Finding a target transverse speed of sound among crystals of three elements

Which of 9 crystals of three elements has a transverse speed of sound of 3.28 km/s, within 0.07 km/s? We calculate the transverse speed of sound with PBE in the unnamed plane-wave code, one candidate at a time.

For every candidate, we already know the mean atomic mass:

| candidate | structure | mean atomic mass (u) |
|---|---|---|
| Mg2SnSe3 | P-3m1 | 67.37 |
| GaInS3 | R-3 | 56.14 |
| Al3BiO6 | R3 | 38.59 |
| CoW2Si | F-43m | 113.67 |
| TiSiO4 | Cmmm | 23.32 |
| Mn7FeNi8 | Fmmm | 56.87 |
| La4BiSb3 | Pm-3m | 141.24 |
| Cr2CdS4 | spinel | 49.23 |
| Ta4Co7Ge6 | Im-3m | 92.48 |

Earlier results for crystals of three elements show that a higher mean atomic mass mostly goes with a lower transverse speed of sound. This guides the choice.

The first candidate is Mn7FeNi8. Its transverse speed of sound comes out at 2.45 km/s.

The result is below the target. Next: a crystal with a lower mean atomic mass, namely TiSiO4 (23.32 u). Result: 5.90 km/s.

A straight line through the last two results reaches the target at a mean atomic mass near 48.80 u. The closest candidate still left is Cr2CdS4 (49.23 u), which gives 2.77 km/s.

From a straight line through the two most recent points, a mean atomic mass of about 45.01 u is expected to meet the target. Among those left, Al3BiO6 (38.59 u) is nearest, and its result is 3.73 km/s.

Result: no match. By the search rule and the data so far, the mean atomic mass should lie between 38.59 u and 49.23 u. The remaining candidates all fall outside this range. Closest result: Al3BiO6, with 3.73 km/s.